### Band gap of ZrO2 (P2_1/c) as a function of biaxial strain in the (001) plane

We want to know the biaxial strain in the (001) plane at which ZrO2 (P2_1/c) has a band gap of 4.001 eV, to within 0.020 eV. The runs below were done with PBE in GPAW 26.7.0. Before these calculations, all structures had been relaxed with PBEsol. Calculations are available only at the following settings: -4.5, -3, -1.5 and 0 %.

At 0 %, the first run gives 3.658 eV. The first run was made at an extreme setting, and the result was below the target. Only one side of the range is left to try. With -1.5 % the value is 3.730 eV. The value moved toward the target, though not far enough. A run further on, at -3 %, gives 3.965 eV. The step helped but did not reach the target, so we continue in the same direction to -4.5 %. The result is 4.006 eV. The result lies within the tolerance, and no further runs are needed. Between the runs, the value should pass exactly 4.001 eV at about -4.32 %, judging by interpolation.